### Which biaxial strain in the (001) plane gives HfTiSi3Ge (C2) the wanted volume per atom

Target: a volume per atom of 15.5 Å³ ± 0.1 Å³ for HfTiSi3Ge (C2), by adjusting the biaxial strain in the (001) plane. Calculations: PET-MAD-S 1.6, UPET 0.3.1. Settings available for runs: -1.2, 0, +1.2 and +2.4 %. Intermediate values are not covered.

A first run at -1.2 % yields 15.2 Å³. The current result is too low, and stretching a crystal usually gives it more volume. The search therefore moves to +1.2 % and obtains 15.8 Å³.

A straight line through the two latest runs hits the target near 0.0 %, so the next run is at 0 %. It gives 15.5 Å³. With this result inside the tolerance, the search is complete.